**Matching a target minimum direct gap within crystals of three elements**

The task is to find, among 12 crystals of three elements, one with a minimum direct gap of 3.943 eV ± 0.100 eV. The candidates are calculated one after another with AM05 in VASP 6.6.1.

Known mean atomic masses of the candidates:

```
candidate  structure  mean atomic mass (u)
AgGaS2         I-42d                  60.4
Zn3Te2Se        P3m1                  88.4
La3YO6          P3m1                  60.2
Mg3CdO4        Pm-3m                  31.2
ScInN2          R-3m                  46.9
Zr3HfO8        Pm-3m                  48.3
Zn2SeS          P3m1                  60.4
GeC3O8            C2                  19.7
PbZrO3          P4mm                  69.3
Sc2AlN3         P3m1                  26.5
Cd4Se3S           Cm                  89.8
Be4Se3O        P-43m                  36.1
```

For crystals of three elements, earlier results suggest that a higher mean atomic mass usually comes with a smaller minimum direct gap, so the choice follows that trend.

1. The search begins with Mg3CdO4, and the result is 3.050 eV.
2. A candidate with a lower mean atomic mass should bring the value up. The next one is GeC3O8, whose mean atomic mass is 19.7 u, and it gives 3.876 eV.

This matches the target of 3.943 eV within the tolerance. The crystal sought has been found.